Among 8 crystals of space group I4_1/amd that contain fluorine, I wanted one with a mean nearest-neighbour distance of 2.16 Å, to within 0.02 Å. The mean nearest-neighbour distance was calculated with PBE in VASP 6.6.1 for one candidate at a time. The candidates, with their known mean atomic mass:

```
candidate  mean atomic mass (u)
LiCrF4                     22.5
LiCoF4                     23.6
ZnCdF4                     42.3
ZnHgF4                     57.0
LiFeF4                     23.1
PdF2                       48.1
MgZnF4                     27.6
LiMnF4                     23.0
```

Among crystals of space group I4_1/amd that contain fluorine, a higher mean atomic mass has mostly gone with a larger mean nearest-neighbour distance in earlier results, so I let that guide which candidate to try. The first candidate is LiFeF4, and its mean nearest-neighbour distance comes out as 1.87 Å. Since the result is below the target, I picked ZnCdF4, with a higher mean atomic mass of 42.3 u. Its result is 2.26 Å. Above the target, so I went to a lower mean atomic mass. MgZnF4 (27.6 u) gives 2.17 Å. That is close enough to 2.16 Å, so the search ends with this crystal.